At what strain along [010] under uniaxial stress would the density of HfO2 (Pca2_1) reach 10.43 g/cm³, within 0.01 g/cm³? Calculations with PBE in VASP were used to find out. Only a fixed set of settings was available for the simulations: -2.4, -1.6, -0.8 and 0 %.

At 0 %, the starting point, the result was 10.36 g/cm³.

With the current value too low, the search drew on a basic fact: stretching a crystal usually lowers its density. Following it, the next run was made at -1.6 % and gave 10.43 g/cm³.

This result fell within the tolerance, so no further runs were needed. In all, the search took two runs.